PBEsol calculations in VASP 6.6.1 locate the biaxial strain in the (001) plane that gives LaB6 (Pm-3m) a density of 4.527 g/cm³, within 0.020 g/cm³. We can run calculations only at -1.5, 0, +1.5 and +3 %.

Starting at 0 %, the result is 4.800 g/cm³.

The current result is too high, and stretching a crystal usually lowers its density. The search therefore tries +3 % next and obtains 4.539 g/cm³.

That result meets the tolerance, and the search ends after two runs.